Locating the biaxial strain in the (10-10) plane that yields the required in-plane stress in Si (P6_3/mmc)

This entry records a search for the biaxial strain in the (10-10) plane that brings the in-plane stress of Si (P6_3/mmc) to 1.78 GPa, with a tolerance of 0.20 GPa. Each run uses PET-OMAD-S in UPET. Calculations are available only at -1, -0.5, +0.5 and +1 %.

At -1 %, the first calculation gives -1.82 GPa. At this stage the result is too low. It is known that more stretching needs more tensile stress, so the search moved to -0.5 %, which gave -0.90 GPa. A linear estimate from the last two runs puts the target at roughly +0.96 %. The closest setting available is +1 %, and it gives 1.78 GPa. This lies within the tolerance, so the search ends here.